The task is to find the strain along [111] under uniaxial stress at which K2O (antifluorite) has a uniaxial stress of -0.428 GPa, within 0.040 GPa. I use PBEsol calculations in VASP for it. I can run the calculations at -1.6, -0.8, +0.8 and +1.6 % and at no other settings.

Starting at +0.8 %, I get a value of 0.187 GPa. So far the value comes out too high. I choose -0.8 % next because more stretching needs more tensile stress, and it gives -0.201 GPa.

The linear estimate from the last two runs puts the target at about -1.74 %. At -1.6 %, the closest setting I can use, the value is -0.416 GPa. That is within the tolerance, and the search stops here.